Among 13 crystals of space group C2/m, a crystal with a mean nearest-neighbour distance of 2.84 Å is sought, within a tolerance of 0.04 Å. Each candidate is calculated in turn, with PET-MAD-S 1.6 in UPET. For all candidates, the mean atomic mass is available in advance. The values are as follows.

| candidate | mean atomic mass (u) |
|---|---|
| TiTa2VC4 | 63.59 |
| HfTa3N4 | 97.17 |
| Be3CdF8 | 24.29 |
| YScN2 | 40.47 |
| RbK5Cl6 | 41.14 |
| LiAg3Br4 | 81.27 |
| S | 32.06 |
| Ag2SnPbS4 | 83.74 |
| HfTiPt2S8 | 72.75 |
| Ti2Mo3 | 76.72 |
| Nb2O5 | 37.97 |
| Sc3InN4 | 38.21 |
| HfW2SnSe8 | 108.05 |

Among crystals of space group C2/m, a higher mean atomic mass has in earlier results mostly gone with a larger mean nearest-neighbour distance, and the selection is made accordingly.

The search began with Sc3InN4. Its mean nearest-neighbour distance came out as 2.22 Å. The result falls short of the target. The next candidate is therefore LiAg3Br4, whose mean atomic mass is higher at 81.27 u. Its result was 2.82 Å. This identifies the crystal in question, and no further candidates were examined.